Which pressure gives SrSe (rock salt) a mean nearest-neighbour distance of 3.06 Å, within 0.01 Å? Calculations with r2SCAN, carried out in GPAW 26.7.0, settle this. No settings other than 0, 2, 4 and 8 GPa can be run.

The search begins at 0 GPa, which yields 3.14 Å.

Because pressure usually brings the atoms closer together, the search can respond to a value that is too high in a definite way. It continues with 4 GPa. That run gives 3.06 Å.

With this value the target is reached within the tolerance. The search is complete.